The aim is the biaxial strain in the (0001) plane that brings the density of MgZnO2 (R3m) to 4.101 g/cm³ within 0.008 g/cm³. The calculations use PET-OMat-S+D3(BJ) in UPET 0.3.1. Calculations are available only at 0, +1, +2 and +3 %.

We begin at 0 %, which gives 4.204 g/cm³. The value so far is too high. Since stretching a crystal usually lowers its density, the next run used +2 %, which gave 4.101 g/cm³. The result meets the target of 4.101 g/cm³ within the tolerance, ending the search after two runs.